The pressure required for the mean nearest-neighbour distance of Mg2Zn3O5 (R3m) to reach 1.9560 Å, within a tolerance of 0.0010 Å, is located by a series of PBEsol runs in VASP. No settings other than 0, 1.5, 3 and 4.5 GPa were available for the calculations.

A value of 1.9630 Å results from the initial calculation at 1.5 GPa. Because pressure usually brings the atoms closer together and the current value was too high, 4.5 GPa was chosen for the next run, giving 1.9498 Å. The target is estimated at roughly 3.1 GPa by a straight line through the last two points. The calculation is performed at the nearest available setting, 3 GPa, giving 1.9562 Å. The tolerance is therefore satisfied, and the search was completed after three runs.